This section looks for the pressure that brings the Fermi velocity of HgPbTe2 (R-3m) to 6.41 ×10⁵ m/s within 0.05 ×10⁵ m/s. Each run is an r2SCAN calculation in GPAW 26.7.0. You can pick from 0, 1, 2 and 4 GPa, and no other settings are possible for the runs.

The first setting is 0 GPa, which gives 6.04 ×10⁵ m/s.

The first run, at the outermost setting, gave a value that is too low. With that, the search can only move in one direction. Next comes 2 GPa, with a result of 6.52 ×10⁵ m/s.

The target lies between the results at 0 GPa and 2 GPa, so we try 1 GPa, which lies in between. It gives 6.29 ×10⁵ m/s.

Here the search runs out of settings. 6.41 ×10⁵ m/s lies between what 1 GPa and 2 GPa give, but both results are outside the tolerance. The nearer one comes from 2 GPa, with 6.52 ×10⁵ m/s. A straight line between the two results suggests about 1.5 GPa as the setting that would reach the target.